The task is to determine the thickness of a hydrogen-capped film with (11-20) faces at which the ionisation energy of Ge3Sn (P3m1) reaches 4.960 eV, within 0.050 eV. This is addressed by calculations with LDA in GPAW 26.7.0. Structural relaxation was carried out in advance with PBEsol, not with the method used for the values reported here. Calculations are available only at the following settings: 4.2, 6.2, 8.3 and 10.4 Å.

A first calculation at 4.2 Å yields 5.362 eV.

With the first run at the limit of the range giving too high a value, the remaining settings all lie on one side of it. Of these, 8.3 Å is taken next. The result is 4.625 eV.

The target lies between the results at 4.2 Å and 8.3 Å, so the next run is made at 6.2 Å, between the two. It gives 4.955 eV.

The result is close enough to the target, and the search stops after three runs.